# Finding the share of Sn replaced by Si that gives Ge11Sn5 (Pm) the density we want

At which share of Sn replaced by Si does Ge11Sn5 (Pm) reach a density of 4.73 g/cm³, within 0.05 g/cm³? We answer that by running SevenNet-l3i5 calculations in SevenNet. We can only run it at 0, 40, 60, 80 and 100 %, so those are the settings to pick from.

Our first run is at 80 %, and it comes out at 4.53 g/cm³. That's too low, and from one run we can't tell which way to go, so we try 60 %. It gives 4.75 g/cm³. So we're within the tolerance, and that ends the search. Between the runs, exactly 4.73 g/cm³ would fall at approximately 61.8 %, by interpolation.